# The biaxial strain in the (001) plane at which Al4CoRh2Ru (P4mm) reaches a chosen density

We look for the biaxial strain in the (001) plane that brings the density of Al4CoRh2Ru (P4mm) to 7.60 g/cm³, allowing a deviation of 0.01 g/cm³. Each run uses PBE in CP2K. Keep in mind that the crystal can be computed at -2.25, -1.5, -0.75 and 0 % only.

At 0 %, the first calculation gives 7.52 g/cm³. The value so far is too low. Since stretching a crystal usually lowers its density, the next setting to try is -0.75 %, which gives 7.59 g/cm³. That result is close enough to 7.60 g/cm³, and the search stops after two runs.